The search covers 10 crystals of space group Cm. Its aim is a band gap of 2.568 eV, within 0.100 eV. Each step is one calculation with mTASK in VASP 6.6.1. Before these calculations, all structures were relaxed with r2SCAN. The table gives the known mean atomic mass for every candidate.

```
candidate	mean atomic mass (u)
Al4CoPd4	66
Al2CoPd6	83
ScAlIn2N4	45
CdCu2SnSeS3	67
GaAlN2	31
Pb4Se3S5	102
ZnCdO2	52
Pb4Se5S3	110
YScIn2N4	52
CdCu2SnSe3S	78
```

For crystals of space group Cm, the mean atomic mass and the band gap tend to move in opposite directions. A higher mean atomic mass usually means a smaller band gap. The search uses this pattern.

The first candidate is YScIn2N4. Its band gap comes out as 2.027 eV. The result falls short. Next comes ScAlIn2N4, with a lower mean atomic mass of 45 u. The calculation gives 2.510 eV. This crystal is the one that was looked for.